The biaxial strain in the (110) plane is sought at which IrRuO4 (P-42_1m) has an in-plane stress of −8.1 GPa, to within 2.0 GPa. The in-plane stress is calculated with MACE-MPA-0 using MACE 0.3.16. Calculations are available only at the following settings: -3, -1.5, +1.5 and +3 %.

At −3 %, the first run yields −18.1 GPa.

It is known that more stretching needs more tensile stress. As the value was too low, the search moved to +1.5 %, and the result was 7.5 GPa.

The linear estimate from the last two runs is about −1.2 %. The run is made at −1.5 %, the nearest available setting, and gives −8.3 GPa.

This meets the target within the tolerance. In total, three runs were needed.